Searching crystals that contain germanium for a chosen volume per atom

So here's the problem: of 14 crystals that contain germanium, which one has a volume per atom of 23.3 Å³, to within 0.6 Å³? We'll compute the volume per atom one candidate at a time, with r2SCAN+D3(BJ) in GPAW. The table gives the mean atomic mass for each candidate, which we have already.

| candidate | structure | mean atomic mass (u) |
|---|---|---|
| ZnGeN2 | P-6m2 | 42 |
| GePbP2 | P3m1 | 85 |
| GeBiTe3 | R-3 | 133 |
| GeC | Imm2 | 42 |
| GeSn3Se8 | P2/m | 88 |
| TaGe2Sb | P3m1 | 112 |
| GeSiC2 | P-6m2 | 31 |
| GeSe2 | R-3m | 77 |
| GeS2 | CdI2 type | 46 |
| GeAs | C2/m | 74 |
| Ge4TeSe4S3 | P3m1 | 69 |
| Si3GeS8 | I-42m | 34 |
| GeSiC2 | P-4m2 | 31 |
| Si5Ge4C3 | P3m1 | 39 |

Earlier results for crystals that contain germanium show that those with a higher mean atomic mass mostly have a larger volume per atom. That gives us a way to choose the next candidate.

We start with GePbP2, and its volume per atom comes out at 27.3 Å³.

The value is above the target, so we move to Ge4TeSe4S3, with its lower mean atomic mass of 69 u. It gives 22.2 Å³.

A straight line through the last two results puts the target at a mean atomic mass of about 72 u. Of the crystals left, GeAs comes nearest with 74 u, and it gives 23.4 Å³.

Since the result is within the tolerance of the target value, this is the crystal we wanted.